Locating a target density for La2O3 (P-3m1) by scanning the strain along [0001] under uniaxial stress

This work finds, by PBE calculations with VASP 6.6.1, the strain along [0001] under uniaxial stress for which the density of La2O3 (P-3m1) equals 6.552 g/cm³ to within 0.007 g/cm³. Runs are available at -2, -1, 0, +1 and +2 % and at no intermediate values.

Initially, at +1 %, the value is 6.484 g/cm³. The value so far is too low. Since stretching a crystal usually lowers its density, the next run uses 0 % and gives 6.517 g/cm³.

A straight line through the last two runs reaches the target near −1.1 %. The nearest available setting, −1 %, gives 6.550 g/cm³. This value is within the tolerance, and the search stops here after three runs.